Using HSE06 in the unnamed plane-wave code, we look for the share of Si replaced by Sn at which GeSiC2 (P-4m2) has a mean nearest-neighbour distance of 1.92 Å, give or take 0.01 Å. The settings we can compute are limited to 0, 25, 50, 75 and 100 %.

Our first run is at 25 % and gives 1.94 Å. This is above the target, and one point is not enough to show which way to move. A second run at 50 % gives 1.96 Å. The last step went the wrong way, so we go to the other side, to 0 %. That gives 1.92 Å. This meets the target of 1.92 Å within the tolerance, so no further runs are needed.